**How the strain along [001] under uniaxial stress sets the transverse strain of SnPbO3 (cubic perovskite)**

Our aim is a transverse strain of 0.246 % for SnPbO3 (cubic perovskite), within 0.050 %, by choosing the strain along [001] under uniaxial stress. We find the right setting through PBEsol calculations done with VASP 6.6.1. For this question, results are available only for -2, -1, +1 and +2 %.

We begin at +1 %, which gives −0.245 %. We know that a crystal that is stretched in one direction usually shrinks across it. With the current value too low, this points to −2 % as the next setting, and the run there gives 0.527 %. A straight line through the last two runs reaches the target at about −0.9 %. The nearest setting available is −1 %, which gives 0.261 %. This is within the tolerance, so the search ends here.